# Search among crystals of three elements for a target elastic constant C44

Goal: find among 12 crystals of three elements a crystal whose elastic constant C44 is 167.23 GPa, within 6.00 GPa. Each candidate was calculated separately with PET-MAD-S 1.6 in UPET 0.3.1.

Values of mean nearest-neighbour distance for all candidates were available from earlier calculations:

```
candidate            mean nearest-neighbour distance (Å)
Zr4HfN5 (R-3m)                                      2.28
ScVC2 (R-3m)                                        2.15
CsHg4As3 (P4/mmm)                                   2.90
InPt6Sb (P4/mmm)                                    2.85
Cu2AgSb (P3m1)                                      2.59
Zr2HfN3 (I4/mmm)                                    2.26
In5As2P3 (R3m)                                      2.58
SrCa2F6 (P-3m1)                                     2.36
Ti2Al3C4 (P6_3/mmc)                                 2.04
TiCu4Ag (F-43m)                                     2.54
Nb4CN2 (I-4m2)                                      2.18
Ca2Ga3Pb3 (P-4m2)                                   3.24
```

We used a trend from earlier results for crystals of three elements: those with a larger mean nearest-neighbour distance mostly have a lower elastic constant C44.

A first calculation for InPt6Sb gave 64.75 GPa. The result fell short of the target, so we went to Zr4HfN5, whose mean nearest-neighbour distance of 2.28 Å is smaller. It gave 167.71 GPa. This crystal met 167.23 GPa, which ended the search after two runs.